## A crystal with the wanted density of states near the Fermi level among crystals with the Heusler structure

We go through 12 crystals with the Heusler structure one at a time, computing the density of states near the Fermi level with HISS in the unnamed code, until one lands within 0.020 states/eV per atom of 0.287 states/eV per atom.

Earlier calculations supply the mean nearest-neighbour distance of the candidates. They appear in the following table.

| candidate | mean nearest-neighbour distance (Å) |
|---|---|
| Al2PtIr | 2.6134 |
| ZrAlNi2 | 2.6265 |
| MnAlCu2 | 2.6118 |
| TaAlNi2 | 2.5604 |
| VAlNi2 | 2.4767 |
| LiCo2Ge | 2.3729 |
| Al2RhIr | 2.5687 |
| HfAlNi2 | 2.6139 |
| Al2CoIr | 2.5118 |
| TaNbW2 | 2.7833 |
| TiTaW2 | 2.7636 |
| Al2CuIr | 2.5818 |

For crystals with the Heusler structure, earlier results link a larger mean nearest-neighbour distance to a higher density of states near the Fermi level in most cases. That guides which candidate comes next.

We begin the search at Al2CoIr, which yields 0.201 states/eV per atom. Too low. We pick Al2RhIr with a larger mean nearest-neighbour distance of 2.5687 Å and obtain 0.180 states/eV per atom. This does not fit the rule of thumb: Al2RhIr lands further from the target. Other things besides the mean nearest-neighbour distance matter, so we keep searching. We need a higher value and turn to ZrAlNi2, with a larger mean nearest-neighbour distance of 2.6265 Å. It returns 0.566 states/eV per atom. The linear estimate from the last two results points to a mean nearest-neighbour distance near 2.5847 Å. The closest remaining candidate is Al2CuIr, at 2.5818 Å. Result: 0.279 states/eV per atom. This crystal is the one the search looks for, so it stops here.